Which biaxial strain in the (001) plane yields a volume per atom of 31.90 Å³ (within 0.06 Å³) for Pb4Te2SeS (Pmm2)? We answer with PBE calculations in the unnamed code. Only -1.6, -0.8, 0, +0.8 and +1.6 % are available as settings for the runs.

A first run at +0.8 % returns 32.37 Å³. We know that stretching a crystal usually gives it more volume. With the current value too high, this points to −0.8 %, which yields 31.73 Å³.

A linear estimate puts the target at about −0.38 %. The closest available setting is 0 %, which yields 32.05 Å³. The target 31.90 Å³ lies between the results for −0.8 % and 0 %, which are neighbouring settings, but neither result falls within the tolerance. The closest is 0 %, with 32.05 Å³. A straight line between the two results reaches the target at about −0.38 %.